### Matching a target volume per atom within crystals that contain oxygen

The question is which of 12 crystals that contain oxygen has a volume per atom of 6.8 Å³, within 0.3 Å³. The volume per atom is calculated with PET-OMat-S+D3(BJ) in UPET, one candidate at a time.

The mean atomic mass is available for all candidates. The table shows it.

| candidate | structure | mean atomic mass (u) |
|---|---|---|
| Hf3TiO8 | P-43m | 59 |
| AlGaO3 | R3c | 29 |
| NdIO | P4/nmm | 96 |
| Ba2InBiO6 | Fm-3m | 69 |
| KNbO3 | R3m | 36 |
| MgZn4O5 | I-4m2 | 37 |
| VPO5 | C2/m | 23 |
| Li8HfO6 | R-3 | 22 |
| Li2ZrSeO6 | R3 | 28 |
| GeSnO3 | C2/m | 48 |
| Ga3InO6 | Cm | 42 |
| AlHO2 | Pa-3 | 15 |

Earlier results cover crystals that contain oxygen. Within this group, the volume per atom is mostly larger when the mean atomic mass is higher. This trend guides the next choice.

First, MgZn4O5 is tried. Its volume per atom is 12.1 Å³. The value lies above the target. So the next candidate should have a lower mean atomic mass. AlHO2 is chosen, at 15 u. Its result is 6.8 Å³. The condition is fulfilled by this crystal. No further candidates are examined.